## Finding a crystal with the wanted longitudinal speed of sound among crystals that contain calcium

Our target is a longitudinal speed of sound of 5.91 km/s, within 0.10 km/s, among 14 crystals that contain calcium. The longitudinal speed of sound is calculated one crystal at a time with PET-MAD-S 1.6 in UPET.

From earlier calculations we already know the mean nearest-neighbour distance of each candidate:

```
candidate   structure  mean nearest-neighbour distance (Å)
Ca4AlBi          P4mm                                 3.21
Ca2BiCl          P3m1                                 2.90
Ca2Cl3F        Pmn2_1                                 2.55
Ca3PbF8         Pm-3m                                 2.40
CaBeS4         P2_1/c                                 2.26
Ca3TeC          Pm-3m                                 2.70
Ca3PF3          Pm-3m                                 2.64
CaGa2Sb2         R-3m                                 2.71
Ca4TeSe3        Pm-3m                                 3.03
CaGe6N8          Imm2                                 1.86
BaCa2Sb2        P-3m1                                 3.24
CaPb2P2         P-3m1                                 2.81
Ca3AsBr3        Pm-3m                                 2.96
Sr2Ca2SiGe     Pmn2_1                                 3.12
```

We can use a trend from earlier results. For crystals that contain calcium, the longitudinal speed of sound is mostly lower where the mean nearest-neighbour distance is larger.

First up is CaPb2P2, with a longitudinal speed of sound of 2.89 km/s.

Below the target, so we choose CaGe6N8, whose mean nearest-neighbour distance of 1.86 Å is smaller, and obtain 5.96 km/s.

This is the crystal we were looking for, found after two runs.